# Finding a target shear modulus among crystals of space group Pnma

Which of 12 crystals of space group Pnma has a shear modulus of 66.20 GPa, within 4.00 GPa? We calculate the shear modulus for one candidate at a time with PET-OMat-S in UPET 0.3.1. Earlier calculations give the mean nearest-neighbour distance of each candidate, as listed below.

```
candidate,mean nearest-neighbour distance (Å)
Li2S,2.43
AgPSe,2.32
ThNi,2.77
CuPSe,2.25
ZnAsS,2.38
SrMgO2,2.18
ZnBiS,2.53
MnCoB,2.12
NiReP,2.26
ZnSbS,2.49
NiSi,2.29
NaAgSe,2.84
```

The search draws on earlier results for crystals of space group Pnma, which show that a larger mean nearest-neighbour distance mostly comes with a lower shear modulus.

We start with ThNi, which gives 22.38 GPa. This is too low, so the next candidate has a smaller mean nearest-neighbour distance: ZnBiS, at 2.53 Å. It gives 9.00 GPa. The result for ZnBiS moves away from the target, against the rule of thumb, so the mean nearest-neighbour distance does not decide the outcome alone. The search continues. Since the value is too low, the next choice is CuPSe, with a smaller mean nearest-neighbour distance of 2.25 Å. The calculation returns 27.46 GPa. Since the value is too low, the next choice is MnCoB, with a smaller mean nearest-neighbour distance of 2.12 Å. The calculation returns 153.63 GPa. A linear estimate from the last two results points to a mean nearest-neighbour distance near 2.21 Å. The closest remaining candidate is SrMgO2, at 2.18 Å, and it yields 64.04 GPa. With this result, the crystal matches the target, and the search finishes.